This record addresses the following question: which of 10 crystals of space group P3m1 has a maximum zone-centre phonon frequency without LO shift of 838 cm⁻¹, within 20 cm⁻¹? The maximum zone-centre phonon frequency without LO shift is calculated for one candidate at a time with PET-OMat-S in UPET. The volume per atom of each candidate is known from earlier calculations and is listed below.

| candidate | volume per atom (Å³) |
|---|---|
| InPdSn | 22.18 |
| Hf3Ge2SnC2 | 20.24 |
| Cd2SbCl | 34.93 |
| Al8P3N5 | 13.81 |
| WMoSi | 15.21 |
| TiSi3C4 | 11.19 |
| Mg2Cd2HgTe5 | 35.74 |
| Y3Sc2BN6 | 12.07 |
| NiPd2RuSi2 | 13.50 |
| HfRuN2 | 11.85 |

In earlier results for crystals of space group P3m1, the maximum zone-centre phonon frequency without LO shift was mostly lower when the volume per atom was larger. This tendency is used to select among the candidates.

For InPdSn, the first crystal calculated, the maximum zone-centre phonon frequency without LO shift is 165 cm⁻¹. This result is too low. A crystal with a smaller volume per atom is therefore next. This is TiSi3C4, with a volume per atom of 11.19 Å³. It gives 846 cm⁻¹. As the result falls within the tolerance, this crystal is the one the search was for.